YSc2Al2InN6 (C2): determination of the strain along [010] under uniaxial stress required for a specified minimum direct gap

We require the strain along [010] under uniaxial stress that brings the minimum direct gap of YSc2Al2InN6 (C2) to 2.05 eV (tolerance 0.01 eV). Runs were made with Quantum ESPRESSO at the RPBE level. Structural relaxation was carried out separately, with PBE, prior to these calculations. Calculations can only be run at the following settings: -1.6, -0.8, 0, +0.8 and +1.6 %.

We began at 0 %, which gives 2.08 eV.

That is too high. To establish the direction, a second run at -1.6 % was made, giving 2.12 eV.

The last step went the wrong way, so the next run was at +1.6 %, on the other side. It gives 2.02 eV.

Drawing a straight line through the two most recent results puts the target near +0.64 %. At +0.8 %, the closest available setting, the result is 2.05 eV.

This is within tolerance of the target, so the search ends after four runs.

For reference, all runs are tabulated below in chronological order.

```
strain (%)	minimum direct gap (eV)
0	2.08
-1.6	2.12
1.6	2.02
0.8	2.05
```